### Which shear strain between [1-100] and [0001] yields the wanted mean nearest-neighbour distance in K4BeAsP (R3m)

The goal is the shear strain between [1-100] and [0001] at which K4BeAsP (R3m) has a mean nearest-neighbour distance of 2.7795 Å, to within 0.0005 Å. Each run uses PBE in VASP 6.6.1. Only 0, +1.12, +2.25 and +3.38 % are open to calculation.

The first run, at 0 %, gives 2.7861 Å. The value from the first run is too high. That run used an extreme setting, so every remaining setting lies on one side. We try +1.12 % next and get 2.7828 Å. By a linear estimate, the target lies at about +2.2 %. The closest available setting is +2.25 %, and it gives 2.7794 Å. That is within the tolerance, so no further run is needed. Total: three runs.